## Looking through crystals of space group Cmcm for a crystal of the right mean nearest-neighbour distance

We want to find, among 13 crystals of space group Cmcm, one with a mean nearest-neighbour distance of 1.5497 Å (within 0.0400 Å). Each candidate is calculated in turn using CHGNet 0.3.0 in the chgnet package.

Each candidate's mean atomic mass is known beforehand and shown below.

```
candidate  mean atomic mass (u)
Si                        28.09
MgTi2O5                   25.00
CePtSi2                   97.84
HfGe2                    107.92
BiAsO4                    57.98
CaBi2O4                   74.58
Y3ReB7                    48.05
NaHO                      13.33
CdSeO4                    42.56
NiB                       34.75
CrB                       31.40
FeHS2                     30.24
MnSO4                     25.17
```

For crystals of space group Cmcm, earlier results show that those with a higher mean atomic mass mostly have a larger mean nearest-neighbour distance. That helps decide which candidate to try next.

1. I started with Si, whose mean nearest-neighbour distance comes out as 2.3496 Å.
2. The value is above the target. A crystal with a lower mean atomic mass is needed, so I took NaHO (mean atomic mass of 13.33 u), and it gives 1.4324 Å.
3. Fitting a straight line to the last two results suggests a mean atomic mass of about 15.22 u. Among the remaining candidates, MgTi2O5 (25.00 u) is nearest, and it gives 1.9018 Å.

So the search stops here without a hit. From what we have computed and the rule we followed, the mean atomic mass of the wanted crystal should lie between 13.33 u and 25.00 u. None of the remaining untried candidates lies there, and the nearest value we found was 1.4324 Å, for NaHO.